Finding the biaxial strain in the (100) plane that gives Ba2TaBiO6 (C2/m) a chosen mean nearest-neighbour distance

At which biaxial strain in the (100) plane does the mean nearest-neighbour distance of Ba2TaBiO6 (C2/m) reach 2.1658 Å, to within 0.0008 Å? Calculations with WC in SIESTA answer this. No setting other than -1.5, -1, -0.5 and 0 % can be run.

A first run is made at -1.5 %. It gives 2.1502 Å. The value so far is too low. Since stretching a crystal usually moves its atoms apart, the next setting is -1 %, on the side this points to. It gives 2.1551 Å.

On a linear estimate the target lies at about +0.09 %. The nearest setting that can be used is 0 %. It gives 2.1654 Å. That meets the target of 2.1658 Å within the tolerance, so no further runs are needed.